The question now is which of 9 sheets that contain bromine has a work function of 4.498 eV, to within 0.040 eV. I calculate the work function with LDA in CP2K, one candidate at a time. I start from the mean nearest-neighbour distance of the candidates, which is known from earlier calculations:

| candidate | form | mean nearest-neighbour distance (Å) |
|---|---|---|
| ZrTiBr2 | parallel, Br over a hollow | 2.65 |
| ZrTiSb2Br2 | single layer | 2.67 |
| TiBrO | single layer | 2.18 |
| ZrTiBi2Br2 | single layer | 2.70 |
| ZrTiP2Br2 | single layer | 2.47 |
| LaBr2 | 4 layers | 3.00 |
| ZrTiAs2Br2 | single layer | 2.54 |
| NiSBr | single layer | 2.27 |
| CoSBr | single layer | 2.25 |

Among sheets that contain bromine, a larger mean nearest-neighbour distance has mostly gone with a smaller work function in earlier results, so I let that steer the search.

I start with CoSBr, whose work function comes out at 5.768 eV. That is too high, so I turn to a crystal with a larger mean nearest-neighbour distance: LaBr2, at 3.00 Å. It gives 4.489 eV. This is close enough to the target of 4.498 eV, so I stop here with this crystal after two runs.